## Target minimum optical phonon frequency among crystals that contain silicon

The minimum optical phonon frequency was to come to 72.85 cm⁻¹, within 5.00 cm⁻¹, for one of 13 crystals that contain silicon. The candidates were calculated singly with GFN1-xTB in tblite. Known values of the mean atomic mass for the candidates were as follows:

| candidate | structure | mean atomic mass (u) |
|---|---|---|
| Si3Ge2PbC2 | Pmm2 | 57.6 |
| Si3Sn5 | R3m | 84.7 |
| ZrSi5N8 | F-43m | 24.6 |
| Si3Ge2SnC2 | Cmm2 | 46.5 |
| HfSi4GeN8 | R3m | 34.0 |
| HfSi4GeN8 | F-43m | 34.0 |
| Si5PbN8 | I-4 | 32.8 |
| SiGe4Sn3 | P3m1 | 84.3 |
| Si3GeSn | R3m | 55.1 |
| Si6GeSn | P-42m | 45.0 |
| Si3Ge2 | C2/m | 45.9 |
| Si3PbC4 | Amm2 | 42.4 |
| HfSi5Ge2C4 | Pmm2 | 42.7 |

Earlier results for crystals that contain silicon showed that those with a higher mean atomic mass mostly had a lower minimum optical phonon frequency. This guided the choice of candidates.

1. The first candidate was SiGe4Sn3, with a minimum optical phonon frequency of 19.58 cm⁻¹.
2. Being too low, the result pointed to a lower mean atomic mass. Si3Ge2PbC2 (57.6 u) was calculated next and gave 42.76 cm⁻¹.
3. This was too low, so a crystal with a lower mean atomic mass came next: Si3Ge2SnC2, whose mean atomic mass was 46.5 u. It gave 26.60 cm⁻¹.
4. With Si3Ge2SnC2, the result moved away from the target despite its mean atomic mass. The rule of thumb did not hold here, and the search went on. Being too low, the result pointed to a lower mean atomic mass. HfSi4GeN8 (R3m) (34.0 u) was calculated next and gave 132.39 cm⁻¹.
5. Drawing a straight line through the last two results gave a mean atomic mass of about 41.0 u. Si3PbC4, at 42.4 u, was closest among those left and gave 118.90 cm⁻¹.
6. Too high, so the search moved to a higher mean atomic mass, choosing Si3Ge2 at 45.9 u. It gave 72.41 cm⁻¹.

Si3Ge2 gave 72.41 cm⁻¹, which met the target. In all, six runs were made.